From a set of 14 crystals of space group Pm, a crystal with an effective hole mass of 0.528 mₑ, within 0.040 mₑ, is to be found. For this, r2SCAN+rVV10 calculations in VASP are carried out on one candidate after another.

The following table gives, for each candidate, the band gap taken from earlier calculations.

<table>
<tr><th>candidate</th><th>band gap (eV)</th></tr>
<tr><td>W2TeSe2S</td><td>0.895</td></tr>
<tr><td>B2PN</td><td>1.835</td></tr>
<tr><td>Sn2SeS3</td><td>1.323</td></tr>
<tr><td>WMo3TeSe3S4</td><td>0.911</td></tr>
<tr><td>GeSb2Te3Se</td><td>0.326</td></tr>
<tr><td>Ge8Te3Se4S</td><td>0.796</td></tr>
<tr><td>ZnGeSn2O4</td><td>0.473</td></tr>
<tr><td>WMo3Te4Se3S</td><td>0.925</td></tr>
<tr><td>Ge4TeSeSO</td><td>0.617</td></tr>
<tr><td>Sn4TeSe2S</td><td>0.655</td></tr>
<tr><td>Mo4Te4Se3S</td><td>0.487</td></tr>
<tr><td>WMo3Te5Se3</td><td>0.931</td></tr>
<tr><td>CdSn5S6</td><td>0.714</td></tr>
<tr><td>Ge3PbS4</td><td>1.074</td></tr>
</table>

The choice of the next candidate is guided by earlier results for crystals of space group Pm, in which a larger band gap is mostly accompanied by a larger effective hole mass. Beginning with WMo3Te4Se3S, the calculation yields an effective hole mass of 1.325 mₑ. This is above the target, so a crystal with a smaller band gap is taken next. The choice is GeSb2Te3Se, whose band gap is 0.326 eV, and it gives 0.140 mₑ. Joining the last two results by a straight line places the target near a band gap of 0.522 eV. Among the candidates left, Mo4Te4Se3S (0.487 eV) is the closest, and its calculation yields 1.098 mₑ. On a linear estimate from the last two results, the target corresponds to a band gap of about 0.391 eV. The nearest remaining candidate is ZnGeSn2O4, with 0.473 eV. It gives 0.547 mₑ. This lies within the tolerance, and the crystal is accordingly the one being looked for.